The aim is to find which of 16 sheets that contain magnesium has a band gap of 3.44 eV, to within 0.20 eV. The band gap is calculated for one candidate at a time with PBE+D3(BJ) in VASP 6.6.1.

The mean nearest-neighbour distance of each candidate is known from earlier calculations and is listed below.

| candidate | form | mean nearest-neighbour distance (Å) |
|---|---|---|
| MgZnAsCl | single layer | 2.47 |
| MgIn2Se4 | 2 layers | 2.58 |
| CaMgCl4 | 2 layers | 2.55 |
| MgSe3N | 2 layers | 2.05 |
| Mg2SnBr6 | 2 layers | 2.71 |
| MgHgI4 | 2 layers | 2.77 |
| Mg2ZnCl6 | 2 layers | 2.48 |
| MgZnBr4 | 3 layers | 2.64 |
| Mg2SiSe6S | 3 layers | 2.33 |
| Mg2Br3Cl | single layer | 2.60 |
| MgSnO2 | single layer | 2.06 |
| MgPbO2 | single layer | 2.10 |
| Mg3CuCl8 | single layer | 2.46 |
| MgBr2 | 4 layers | 2.67 |
| MgAlGaS4 | 2 layers | 2.33 |
| MgI2 | 3 layers | 2.91 |

In earlier work on sheets that contain magnesium, those with a larger mean nearest-neighbour distance were mostly found to have a larger band gap. Candidates are picked with this in mind.

1. MgHgI4 is taken first, and its band gap is 1.77 eV.
2. The value falls short of the target, so the next candidate should have a larger mean nearest-neighbour distance. MgI2, at 2.91 Å, gives 3.57 eV.

This is the crystal that was sought, and the search ends here.